### Mean nearest-neighbour distance of Ge (Ia-3) as a function of pressure

Problem: find the pressure at which the mean nearest-neighbour distance of Ge (Ia-3) reaches 2.480 Å within 0.001 Å. The mean nearest-neighbour distance is calculated with SevenNet-0 in SevenNet 0.13.0. Only the settings 0, 1, 2, 3 and 4 GPa can be computed.

Run 1: at 0 GPa, result 2.483 Å. It is known that pressure usually brings the atoms closer together. With the present value too high, the next run uses 1 GPa and gives 2.480 Å. With this result the target of 2.480 Å is reached within the tolerance, and the search stops.